Using PBEsol in GPAW, we search for the pressure that gives WSnO5 (I4mm) a volume per atom of 17.93 Å³, within a tolerance of 0.06 Å³. Calculations can be done at 0, 2, 4 and 8 GPa and at no other settings.

Starting at 0 GPa, we obtain 18.53 Å³. So far the result is too high. We know that pressure lowers the volume per atom. That points us to 4 GPa, and this run gives 17.89 Å³. That meets the target, so we stop after two runs.